# Choosing the thickness of a film with (001) faces at which SrS (rock salt) attains a required minimum direct gap

At which thickness of a film with (001) faces does the minimum direct gap of SrS (rock salt) reach 2.36 eV, to within 0.01 eV? Calculations with PBEsol in GPAW are used to find out. Only the settings 9, 12, 14.9 and 17.9 Å are available for calculation.

Starting at 17.9 Å, we obtain 2.33 eV. With the first run already at an end of the range and its value too low, there was just one direction left to go. Moving that way to 12 Å gave 2.39 eV.

As the target lies between the results for 12 Å and 17.9 Å, a run at 14.9 Å, between them, comes next. It gives 2.35 eV. This is within the tolerance of the target, and the search is complete.